The target is a formation energy of -0.49 eV/atom, within 0.10 eV/atom, among 9 crystals of space group I4/mcm. Calculations with SevenNet-l3i5 in SevenNet 0.13.0 were done for one candidate at a time. Earlier calculations give the volume per atom for every candidate, as shown in the following table.

| candidate | volume per atom (Å³) |
|---|---|
| Ta2B | 13.76 |
| LaAlO3 | 11.13 |
| SrHfO3 | 13.92 |
| Cr2B | 9.42 |
| CuBi2 | 24.49 |
| WP2 | 14.64 |
| FePb2 | 22.32 |
| LaGaO3 | 12.09 |
| TiRu2 | 15.11 |

The choice of candidates was guided by earlier results for crystals of space group I4/mcm, in which a larger volume per atom is mostly accompanied by a higher formation energy.

1. For the first candidate, LaAlO3, the formation energy is -3.31 eV/atom.
2. The result falls short of the target, so FePb2 was chosen for its larger volume per atom (22.32 Å³). It gives 0.33 eV/atom.
3. Since the result is too high, I moved to TiRu2, whose volume per atom is smaller at 15.11 Å³, and this gives -0.03 eV/atom.
4. The value is above the target, so the next candidate has a smaller volume per atom. This is Ta2B (13.76 Å³), which gives -0.52 eV/atom.

The result is within the tolerance of the target, which means this is the crystal being looked for. The search took four runs.